We want to find the share of Pd replaced by Pt at which CoPdO2 (R-3m) has a density of 7.97 g/cm³, with a tolerance of 0.20 g/cm³. To do this, we run PBEsol calculations in SIESTA at several settings. Keep in mind that the search is limited to the settings 0, 33.3, 66.7 and 100 %, because runs can only be carried out at these.

At 100 %, the starting point, the calculation yields 11.77 g/cm³. With the starting setting at one extreme and its result too high, the remaining options all lay in one direction. Following that direction, 33.3 % was run next and gave 9.33 g/cm³. We moved in the right direction but stopped short of the target. Going on to 0 % gives 8.11 g/cm³. That is close enough to the target of 7.97 g/cm³, and no further runs were needed. In total the search took three runs.